## A target density of states near the Fermi level among crystals that contain copper

Which of 9 crystals that contain copper reaches a density of states near the Fermi level of 0.48 states/eV per atom, within 0.01 states/eV per atom? We answer this with MVS in VASP 6.6.1, calculating one candidate at a time. A prior relaxation with r2SCAN provides the crystal structures for these calculations. We already know the mean atomic mass of every candidate, as the following table shows.

| candidate | structure | mean atomic mass (u) |
|---|---|---|
| V7Cu | I4/mmm | 52.5 |
| Cu4AgSn | F-43m | 80.1 |
| Cu2AgPt | I4/mmm | 107.5 |
| SrCu2O3 | Cmmm | 43.8 |
| Cu4Ag3 | I4/mmm | 82.5 |
| InCu4Sn | F-43m | 81.3 |
| Cu4AuSn | F-43m | 95.0 |
| Cu2AgAu | I4/mmm | 108.0 |
| Cu4PdSn | F-43m | 79.9 |

The search draws on a trend from earlier results: crystals that contain copper with a higher mean atomic mass mostly have a lower density of states near the Fermi level. Cu4Ag3 comes first and gives a density of states near the Fermi level of 0.29 states/eV per atom. Too low, so we choose Cu4PdSn, whose mean atomic mass is lower at 79.9 u. Its result is 0.48 states/eV per atom. The result falls within the tolerance of the target, so this crystal is the one sought, found after two runs.